Here we search 8 crystals that contain tungsten for a maximum zone-centre phonon frequency without LO shift of 875.50 cm⁻¹, to within 20.00 cm⁻¹. Each candidate is calculated in turn with MACE-MPA-0, using MACE.

From previous calculations, the volume per atom of every candidate is known. The table lists them.

| candidate | structure | volume per atom (Å³) |
|---|---|---|
| ErWO4 | Cmmm | 13.35 |
| WMoN2 | R3 | 9.93 |
| W3MoB8 | P3m1 | 9.31 |
| TaCrWAsP2 | Cm | 14.78 |
| HfTiWC2 | R3m | 12.45 |
| Ga2W | P6_3/mmc | 16.41 |
| CrW3O12 | Pmmm | 14.02 |
| TaCuRh3W | R3m | 14.82 |

Among crystals that contain tungsten, a larger volume per atom has mostly gone with a lower maximum zone-centre phonon frequency without LO shift in earlier results. That is used here to pick candidates.

The search opens with TaCuRh3W, and the result is 337.68 cm⁻¹.

Too low, so the next pick has a smaller volume per atom. That is WMoN2, at 9.93 Å³, and it comes out at 618.94 cm⁻¹.

That is too low, so a crystal with a smaller volume per atom is next: W3MoB8, whose volume per atom is 9.31 Å³. It gives 866.54 cm⁻¹.

This crystal fits the target, and the search ends here.